The aim was to find the strain along [0001] under uniaxial stress at which the mean nearest-neighbour distance of V2GaN (P6_3/mmc) reached 2.1813 Å, within 0.0007 Å. This was answered with PBE calculations in VASP 6.6.1. Runs were possible only at the following settings: -2, -1, 0, +1 and +2 %.

The first run, at +2 %, gave 2.1853 Å. With the value so far too high, the search moved to the side indicated by the physics, because stretching a crystal usually moves its atoms apart. The run at +1 % gave 2.1814 Å. The result fell within the tolerance, and no further runs were needed.